The question was which of 16 crystals of space group P4mm that contain silicon has a density of 6.73 g/cm³, to within 0.20 g/cm³. I calculated the density for one candidate at a time with MACE-MPA-0 in MACE. The mean atomic mass of each candidate, which was already available, is shown in the table that follows.

| candidate | mean atomic mass (u) |
|---|---|
| YTaCu2Si4 | 64 |
| Co2NiPtSi2Ge2 | 72 |
| Hf2Si2SeS | 87 |
| MoSiGe | 66 |
| WMoSi3Ge | 73 |
| TiPtRu3Si5 | 69 |
| Ti2W2SiGe | 94 |
| PtRuSiGe | 99 |
| CoIr2RuSi8 | 64 |
| CdCoIrSi | 98 |
| PdRuSiGe | 77 |
| W2Si3Ge | 87 |
| La2AlPt4Si2Ge | 121 |
| CoPdRu2Si8 | 49 |
| NiRuSiGe | 65 |
| Ti2SiPbO6 | 43 |

I chose candidates with one trend in mind: in earlier results for crystals of space group P4mm that contain silicon, those with a higher mean atomic mass tend to have a higher density.

The first candidate was NiRuSiGe, with a density of 8.54 g/cm³.

Being above the target, this pointed towards a lower mean atomic mass, so I took CoPdRu2Si8 next, with a mean atomic mass of 49 u, and got 5.57 g/cm³.

The value falls short, which calls for a higher mean atomic mass. YTaCu2Si4, with 64 u, gave 6.67 g/cm³.

This crystal fits the target, so no further candidates needed checking.